For LaBr3 (P6_3/m), the aim is a volume per atom of 29.4 Å³, within 0.2 Å³. The share of Br replaced by Cl is varied, and each setting is calculated with PBEsol in VASP 6.6.1. Calculations are available only at 0, 16.7, 66.7, 83.3 and 100 %.

The initial run is made at 66.7 % and gives 27.1 Å³. The target lies above this value. A second run at 83.3 % is needed to see which way the value moves. It returns 26.5 Å³.

A straight line through the last two runs reaches the target at about 3 %. The nearest available setting is 0 %, which gives 30.2 Å³. A linear estimate based on the two most recent runs gives about 18 %. The nearest setting available is 16.7 %, and the result there is 29.4 Å³. The target of 29.4 Å³ is thus met within the tolerance. The search ends after four runs.